Crystals that contain tin screened by maximum zone-centre phonon frequency without LO shift

Aim: to find which of 13 crystals that contain tin has a maximum zone-centre phonon frequency without LO shift of 426.42 cm⁻¹, within 20.00 cm⁻¹. The maximum zone-centre phonon frequency without LO shift is calculated with r2SCAN in the unnamed plane-wave code, one candidate at a time.

The candidates and their bulk modulus, as obtained in earlier calculations, are set out below.

| candidate | structure | bulk modulus (GPa) |
|---|---|---|
| Mg2SnO4 | Imma | 147 |
| Si4Ge5Sn | I-4m2 | 77 |
| Sn4S5 | I4/m | 51 |
| SrSn2PbO6 | Fm-3m | 169 |
| MnNiSn | P6_3/mmc | 108 |
| Ca2TiSnO6 | Pmm2 | 133 |
| InSn | NiAs type | 45 |
| ZnCdSn2O4 | P4/mmm | 125 |
| Ir3Sn2S2 | R-3m | 131 |
| ScAuSn | half-Heusler | 101 |
| Si5Ge6Sn | C2 | 78 |
| Si3SnO8 | Immm | 272 |
| CuSnPF | P4/mmm | 77 |

Within crystals that contain tin, the bulk modulus and the maximum zone-centre phonon frequency without LO shift have so far tended to rise together, those with a higher bulk modulus mostly having a higher maximum zone-centre phonon frequency without LO shift. This informs the selection.

The calculation of InSn, as first candidate, yields 122.56 cm⁻¹. The result falls short of the target. The next candidate therefore has a higher bulk modulus: MnNiSn (108 GPa), which gives 247.41 cm⁻¹. Too low. Moving to a higher bulk modulus, the search takes Mg2SnO4, whose bulk modulus is 147 GPa, and obtains 655.97 cm⁻¹. Estimate (straight line through the last two results): bulk modulus about 125 GPa. Nearest remaining: ZnCdSn2O4 (125 GPa). Result: 273.86 cm⁻¹. Joining the two latest results by a straight line places the target near a bulk modulus of 134 GPa. Ca2TiSnO6, with 133 GPa, is the nearest remaining candidate and yields 816.18 cm⁻¹. The result exceeds the target. The next candidate therefore has a lower bulk modulus: Ir3Sn2S2 (131 GPa), which gives 439.76 cm⁻¹. That identifies the crystal in question, and the search stops here.